# Searching crystals that contain molybdenum for a target formation energy

This page records a search among 10 crystals that contain molybdenum for a formation energy of −0.4699 eV/atom, with a tolerance of 0.0800 eV/atom. Each candidate is calculated in turn with PBEsol in GPAW.

For every candidate, the mean atomic mass is known in advance and is listed below.

```
candidate,mean atomic mass (u)
W3MoSi8 (Immm),72.7
ZrHfMo4 (F-43m),108.9
In4Mo (Immm),111.0
WMoO6 (Cmmm),47.0
RuMo2N3 (P-6m2),55.8
CoRe6Mo (P-6m2),159.0
W2MoTeO12 (Pmmm),49.0
Zr2WMoTe16 (I422),125.2
CrW2MoO12 (Amm2),44.2
VAlMo (I4mm),58.0
```

The choice is guided by earlier results for crystals that contain molybdenum, in which candidates with a higher mean atomic mass mostly have a higher formation energy. The first candidate is In4Mo, and its formation energy comes out as 0.4597 eV/atom. The result is too high. Choosing a lower mean atomic mass, we take W3MoSi8, whose mean atomic mass is 72.7 u, and get −0.4793 eV/atom. That matches the target of −0.4699 eV/atom, and the search stops after two runs.